Using PBEsol in the unnamed code, candidates from 13 gallium-doped crystals are calculated one after another to find a change in volume per atom of 0.630 %, within 0.100 %. From earlier calculations, the distances to the site's neighbours of the candidates are as follows.

```
candidate  crystal structure                                                                defect  mean distance to neighbours (Å)
Rh2Sn                   Pnma                                            Ga-doped, cell of 24 atoms                            2.667
MgCu2SiS4             Pmn2_1                                            Ga-doped, cell of 32 atoms                            2.267
In2S3                   R-3c                                            Ga-doped, cell of 30 atoms                            2.496
FeCoPt2               P4/mmm                                            Ga-doped, cell of 32 atoms                            2.686
MgZn4CdO6                 Cm                                            Ga-doped, cell of 24 atoms                            1.902
Ag5Pb2O6               P-31m                                            Ga-doped, cell of 26 atoms                            2.031
NiSi                    Pnma                                            Ga-doped, cell of 32 atoms                            2.471
MgZn4O5               I4/mmm                                            Ga-doped, cell of 50 atoms                            2.036
AlAs               NiAs type                                            Ga-doped, cell of 48 atoms                            2.650
CdSiSnO5                C2/c                                            Ga-doped, cell of 32 atoms                            1.837
Al3Pt2                 P-3m1  Ga-doped, −0.8% biaxial strain in the (0001) plane, cell of 45 atoms                            2.799
Na7Al3O8                 P-1                                            Ga-doped, cell of 36 atoms                            1.863
Ti4Co7Ge6              Im-3m                                            Ga-doped, cell of 34 atoms                            2.406
```

In earlier results for gallium-doped crystals, the change in volume per atom is mostly smaller where the distance to the site's neighbours is larger. This is used to choose the next candidate.

The first candidate is Ga-doped MgZn4O5, with a change in volume per atom of 0.956 %.

With the result too high, Ga-doped MgCu2SiS4 is chosen for its larger distance to the site's neighbours of 2.267 Å. It yields 1.065 %.

This does not follow the rule of thumb: Ga-doped MgCu2SiS4 lies further from the target than before, so more than the distance to the site's neighbours is involved. The search continues. Since the result is above the target, the next candidate has a larger distance to the site's neighbours. The choice is Ga-doped NiSi (2.471 Å), which gives 0.604 %.

That value lies close enough to 0.630 %, and this crystal ends the search after three runs.